Finding the right thickness of a film with (110) faces for a chosen work function in Li (bcc)

At what thickness of a film with (110) faces does the work function of Li (bcc) reach 3.293 eV, to within 0.007 eV? Calculations with PBE in VASP 6.6.1 answer the question. Only certain settings are open to the calculations here, namely 4.9, 7.3, 9.7 and 12.1 Å.

We begin at 7.3 Å, which yields 3.322 eV. This is above the target, but one run alone cannot say in which direction to move. A second run at 12.1 Å gives 3.239 eV. Since the results at 7.3 Å and 12.1 Å bracket the target, we try 9.7 Å, which sits between them, and obtain 3.290 eV. The result is within the tolerance, so the search finishes after three runs.